**Tuning the volume per atom of WSi2 (P6_222) by biaxial strain in the (0001) plane**

Goal: find the biaxial strain in the (0001) plane that brings the volume per atom of WSi2 (P6_222) to 12.8 Å³, give or take 0.1 Å³. Method: PBE, code: Quantum ESPRESSO 7.5. The setup allows runs at -4.5, -3, -1.5 and 0 % and at nothing in between.

At 0 % the result is 13.6 Å³. Our last value was too high, and since stretching a crystal usually gives it more volume, we know where to look next. The run at -3 % gives 13.1 Å³. From the last two runs, a straight line predicts the target at roughly -4.8 %. The nearest setting on offer is -4.5 %. It yields 12.8 Å³. That meets the target of 12.8 Å³ within the tolerance, so no further runs are needed.